Calculations with PET-OMAD-S+D3(BJ) in UPET locate the pressure that brings the lattice parameter a of ZnSiN2 (P3m1) to 3.008 Å, within 0.001 Å. Results are available solely for 0, 1.5, 3 and 4.5 GPa.

The search starts at 0 GPa, with 3.025 Å. The value so far is too high. Since pressure usually shortens the lattice parameters, the next run uses 1.5 GPa, which gives 3.016 Å. By a straight line through the two latest runs, the target lies at about 2.8 GPa, so 3 GPa is next, giving 3.008 Å. The target of 3.008 Å is thus met within the tolerance.